We are given 9 crystals that contain silver. We look for one whose maximum zone-centre phonon frequency without LO shift equals 318.54 cm⁻¹ to within 10.00 cm⁻¹. Each candidate is calculated separately with PBE in the unnamed code. The table below gives the known mean atomic mass of every candidate.

```
candidate	structure	mean atomic mass (u)
AlAg	Pmmn	67.4
CaLa2CdAg4	P4/mmm	107.7
Li3AgBrCl3	I4mm	39.4
AlAgSeS	R3m	61.5
AgPtSn2	P-3m1	135.1
V2Ag4O7	P-3m1	49.6
YAg2	I4/mmm	101.5
AgRe	CsCl type	147.0
CuAg2Mo2	I4mm	94.2
```

Earlier results give us a guide for crystals that contain silver. In them, the mean atomic mass and the maximum zone-centre phonon frequency without LO shift mostly move in opposite directions. So a higher mean atomic mass points to a lower maximum zone-centre phonon frequency without LO shift. We start with CuAg2Mo2. The calculation gives 215.58 cm⁻¹. Too low. Next comes AlAgSeS, with a lower mean atomic mass of 61.5 u. It yields 509.48 cm⁻¹. The last result lies above the target. We pick AlAg, since its mean atomic mass of 67.4 u is higher. Its result is 277.78 cm⁻¹. Consider the range that the search rule and the earlier results allow. The wanted mean atomic mass lies between 61.5 u and 67.4 u. We check the untried candidates against this range. None of them falls inside it. The best result remains 277.78 cm⁻¹, obtained for AlAg.